### The minimum direct gap across crystals of space group I4_1/a and how to locate a target value

Here we search 10 crystals of space group I4_1/a for a minimum direct gap of 3.63 eV within 0.20 eV. We run r2SCAN calculations in GPAW, one candidate after the other.

From earlier calculations we already know the mean nearest-neighbour distance of every candidate. These values are collected in the following table.

```
candidate,mean nearest-neighbour distance (Å)
WPbO4,1.9214
Li4PH,2.0062
LiAlH4,1.7034
BaMoO4,1.9293
NaAlH4,1.7508
BaMoS4,2.3638
BaMoSe4,2.4880
BiVO4,1.8427
HfGeO4,1.8376
CaZnF4,1.9921
```

We can use what is known about crystals of space group I4_1/a. In earlier results, those with a larger mean nearest-neighbour distance mostly had a smaller minimum direct gap, and we choose the next candidate accordingly.

1. For LiAlH4, our first candidate, the calculation gives 4.57 eV.
2. Too high. We therefore choose HfGeO4, with a larger mean nearest-neighbour distance of 1.8376 Å, and obtain 5.01 eV.
3. With HfGeO4, the result moved away from the target although the mean nearest-neighbour distance pointed the other way. We take this into account and go on. To bring the result down, we pick a crystal with a larger mean nearest-neighbour distance, namely Li4PH at 2.0062 Å. The calculation gives 2.03 eV.
4. From the last two results, a straight line suggests a mean nearest-neighbour distance of roughly 1.9157 Å. Among the candidates still open, WPbO4 is closest with 1.9214 Å. It gives 3.76 eV.

So this crystal fits the target within the tolerance, and we stop here.